My aim was a crystal with a Debye temperature of 356.5 K, within 6.0 K, chosen from 9 crystals of space group Pmc2_1 that contain silicon. I calculated each candidate's Debye temperature in turn with PET-OMat-S in UPET 0.3.1.

For every candidate, the mean atomic mass is already known:

```
candidate  mean atomic mass (u)
PdIrSi2                      89
CoIrSi2                      77
Pd2SiGe                      78
Ta2SiGe                     116
CoPtSi2                      78
NiIrSi2                      77
Pt2WSi3                     110
VCo2WSi2                     68
NiPtSiGe                     89
```

Among crystals of space group Pmc2_1 that contain silicon, earlier results suggest that a higher mean atomic mass mostly goes with a lower Debye temperature. That gave me a way to choose. I began with PdIrSi2 and got 383.9 K. The value is too high, so the next candidate has a higher mean atomic mass: Pt2WSi3, at 110 u, giving 363.9 K. Since the value is too high, I chose Ta2SiGe, with a mean atomic mass of 116 u, which is higher. The result is 313.9 K. The window I ended up with runs from 110 u to 116 u. That is where the mean atomic mass of the crystal I wanted ought to fall, given the rule I followed and the numbers from three runs. But none of the candidates I had yet to try has a mean atomic mass inside it. The closest was Pt2WSi3, at 363.9 K.